### The volume per atom of Al6CoPtRu4 (P4/mmm) as a function of biaxial strain in the (001) plane

At which biaxial strain in the (001) plane does Al6CoPtRu4 (P4/mmm) have a volume per atom of 12.966 Å³, within 0.020 Å³? Calculations with r2SCAN in VASP provide the answer. It is worth keeping in mind that the runs are limited to a fixed set of settings, namely -1, -0.5, 0, +0.5 and +1 %.

The first run, at 0 %, gives 13.118 Å³. Our current result is too high. We know from physics that stretching a crystal usually gives it more volume. This points to −0.5 % as the next setting, and the calculation gives 13.041 Å³. From a straight line through the two latest points, the target should lie near −0.99 %. The closest setting available, −1 %, yields 12.964 Å³. This result is close enough to the target of 12.966 Å³, and the search stops after three runs.